This section looks for the biaxial strain in the (010) plane at which the volume per atom of CoNiSiGe (P2_1) is 11.358 Å³, within 0.030 Å³. All runs use PBEsol in VASP. Calculations can be carried out only at the following settings: -3, -1.5, 0, +1.5 and +3 %.

Starting at 0 %, the result is 11.512 Å³. At this stage the value is too high. Given that stretching a crystal usually gives it more volume, -1.5 % is the setting to try next, and it gives 11.348 Å³.

This is within the tolerance of the target, and the search ends. By interpolation, the setting for exactly 11.358 Å³ is about -1.41 %.